The task was to find, among 12 crystals that contain titanium, one whose maximum zone-centre phonon frequency without LO shift was 344 cm⁻¹ within 20 cm⁻¹. Candidates were calculated one at a time with rev-vdW-DF2 in VASP 6.6.1. Each candidate's mean nearest-neighbour distance, taken from earlier calculations, is given in the table.

```
candidate          mean nearest-neighbour distance (Å)
PbTiO3 (P4mm)                                   2.0132
MgTiO3 (P4mm)                                   1.8851
TiAlPt2 (P4/mmm)                                2.6768
Zr2TiVS8 (P-3m1)                                2.4849
TiSe2 (CdI2 type)                               2.5546
TiTe2 (CdI2 type)                               2.7671
MgTiSe3 (P4mm)                                  2.4606
TiH2 (I4/mmm)                                   1.9083
HfTiS4 (P-3m1)                                  2.4855
TiSiC2 (P-6m2)                                  1.9167
TiWTe3Se (P3m1)                                 2.6875
TiSO (P3m1)                                     2.1320
```

In earlier results for crystals that contain titanium, the maximum zone-centre phonon frequency without LO shift was mostly lower when the mean nearest-neighbour distance was larger. The candidates were chosen with this in mind.

The maximum zone-centre phonon frequency without LO shift of TiTe2, the first candidate, was 266 cm⁻¹.

To bring the value up, we picked TiWTe3Se, with a smaller mean nearest-neighbour distance of 2.6875 Å, and obtained 299 cm⁻¹.

The linear estimate pointed to a mean nearest-neighbour distance of about 2.5790 Å. Among the remaining candidates, TiSe2 was nearest with 2.5546 Å, and it gave 297 cm⁻¹.

TiSe2 did not follow the rule of thumb, and its result moved away from the target. The mean nearest-neighbour distance was clearly not all that mattered, and we kept going. To bring the value up, we picked HfTiS4, with a smaller mean nearest-neighbour distance of 2.4855 Å, and obtained 350 cm⁻¹.

This was the crystal being looked for, and the search ended there.